This run series determines the biaxial strain in the (100) plane at which the density of Si5GeSn2 (Pm) reaches 3.870 g/cm³, within 0.010 g/cm³. Each run is an LDA calculation in VASP 6.6.1. Runs are possible only at the following settings: 0, +1.5, +3 and +4.5 %.

At 0 %, the first run gives 4.030 g/cm³. The current value is too high. It is known that stretching a crystal usually lowers its density. The search therefore moves to +1.5 %, which gives 3.946 g/cm³.

The last two results define a straight line. This line meets the target at about +2.9 %. The next run uses the nearest setting, +3 %, and gives 3.864 g/cm³. This value lies within the tolerance. The search is complete after three runs.